The aim is to determine the pressure at which the volume per atom of Ti2NiPdSi4 (Pm) reaches 14.060 Å³ to within 0.020 Å³. The question is addressed through calculations with r2SCAN in the unnamed code. Runs were possible at 0, 1.5, 3 and 4.5 GPa only, and the discussion below is confined to these settings.

As a starting point, the calculation at 4.5 GPa gives 13.650 Å³. At 1.5 GPa, the calculation gives 13.912 Å³. This setting was selected because the preceding value was too low and because pressure lowers the volume per atom. The straight line defined by the last two results crosses the target at roughly -0.2 GPa. The run at 0 GPa, the nearest setting, gives 14.054 Å³. The result agrees with the target of 14.060 Å³ to within the tolerance, so no further runs are required.